Calculations with MACE-MPA-0 in MACE 0.3.16 locate the share of S replaced by Te that brings the lattice parameter a of InS (single layer) to 4.1565 Å, within 0.0200 Å. Values exist only at 0, 25, 50, 75 and 100 %, with no intermediate settings.

At 100 % the result is 4.3826 Å.

With the first run at the end of the range already too high, the remaining candidates lie on one side. Of these, 50 % comes next and gives 4.1478 Å.

As this lies within the tolerance, no further runs are needed. The search took two runs.

Interpolation between the runs places the exact value of 4.1565 Å at about 51.9 %.